## Search over isotropic strain for a target volume per atom of ZnS (wurtzite)

The task is to find the isotropic strain at which ZnS (wurtzite) has a volume per atom of 20.1 Å³, within 0.1 Å³. The calculations use PBE in the unnamed code. Results can be obtained at -3, -2.4, -1.8, -1.2, -0.6 and 0 % only.

The search starts at -2.4 %. The result is 18.8 Å³. So far the value is too low. It is known that a stretched lattice has more volume per atom. This points to -1.8 % as the next setting. The result is 19.1 Å³. A linear estimate from the last two runs puts the target at about +0.20 %. The closest setting on offer is 0 %. It gives 20.2 Å³. With 20.2 Å³ at 0 %, the target of 20.1 Å³ is met.